Calculations with r2SCAN, run in VASP 6.6.1, are used to find the pressure that brings the volume per atom of CeCu2Si2 (I4/mmm) to 15.632 Å³, allowing 0.060 Å³ either way. The choice is limited, as the calculations can be carried out only at 0, 4, 8 and 12 GPa.

A first calculation at 0 GPa comes out at 16.119 Å³. So far the value is too high. Since pressure lowers the volume per atom, the next setting to try is 8 GPa, which gives 15.228 Å³. A linear estimate from the last two runs points to roughly 4.4 GPa, so the next run is at 4 GPa, the nearest available, giving 15.639 Å³. That meets the target: at 4 GPa, the result is 15.639 Å³, close enough to 15.632 Å³, after three runs.